Finding the share of I replaced by Br that gives BiSbI6 (single layer) a chosen lattice parameter a

Calculations with MACE-MPA-0 in MACE 0.3.16 are used to find the share of I replaced by Br at which the lattice parameter a of BiSbI6 (single layer) comes to 7.499 Å, within 0.030 Å. For this question the available settings are 0, 16.7, 66.7, 83.3 and 100 %. No other values can be computed.

The first run, at 16.7 %, gives 7.774 Å. The value is above the target, and a single run does not show which way to go. A second run at 0 % gives 7.871 Å. Drawing a straight line through the two latest points puts the target at roughly 64 %. At 66.7 %, the nearest available setting, the result is 7.498 Å. Since this falls within the tolerance, the search is complete after three runs.